This section determines, by PBEsol calculations in VASP, the biaxial strain in the (001) plane that brings the birefringence of HfTiO4 (P-42_1m) to 0.124 within 0.002. Runs can be performed at -1.6, -0.8, 0, +0.8 and +1.6 %, and at no other setting.

The first run, at 0 %, gives 0.141. Since the result lies above the target and one run fixes no direction, a further run is made at -1.6 %. It yields 0.124. With this result the target of 0.124 is reached within the tolerance, and the search stops.